The target was an elastic constant C11 of 482.40 GPa, within 20.00 GPa. The candidates were 10 crystals that contain vanadium. I calculated one at a time, with PET-OMat-S in UPET.

Below is what earlier calculations give for the formation energy of each candidate.

```
candidate          formation energy (eV/atom)
Ti3VWC5 (R3m)                           −0.64
VSnBC (P3m1)                             0.25
V3Mn3SnPb (P-6m2)                        0.13
VSiGe (P4/nmm)                          −0.24
VAgTe2 (R-3m)                           −0.11
Ta3NbV2N6 (P-6)                         −1.05
ThV2H2 (P6/mmm)                          0.04
TiVN2 (P4/mmm)                          −1.39
V2Ni9W (R3m)                            −0.13
Ti2VCN2 (P-3m1)                         −1.24
```

I chose by formation energy. In earlier results for crystals that contain vanadium, crystals with a higher formation energy mostly have a lower elastic constant C11.

First up was VSnBC. The result was 303.65 GPa. That is too low, so I picked a crystal with a lower formation energy: VSiGe, at −0.24 eV/atom. It gave 214.85 GPa. VSiGe went the wrong way, despite the rule of thumb. Formation energy clearly isn't the whole story. The search continued. Since the value falls short, I move to a lower formation energy and choose Ti2VCN2 (−1.24 eV/atom). The result is 504.27 GPa. Drawing a straight line through the last two points gives a formation energy of roughly −1.16 eV/atom. Ta3NbV2N6, at −1.05 eV/atom, is the nearest one left. It gave 469.69 GPa. That matches 482.40 GPa within the tolerance. This is the one. It took four runs.